The question is: what biaxial strain in the (001) plane brings the effective electron mass of TiO2 (Pbca) to 1.29 mₑ, to within 0.01 mₑ? The calculations use r2SCAN in VASP 6.6.1. For this question, the set of allowed settings is fixed: -1.5, -0.75, 0, +0.75 and +1.5 %.

The first run, at 0 %, gives 1.35 mₑ. This is too high. One run does not show which direction to go, so a second run is made at +0.75 %. It gives 1.43 mₑ. A linear estimate from the last two runs puts the target near -0.56 %. We use the closest available setting, -0.75 %. It gives 1.29 mₑ. This result is within the tolerance, and the search ends after three runs.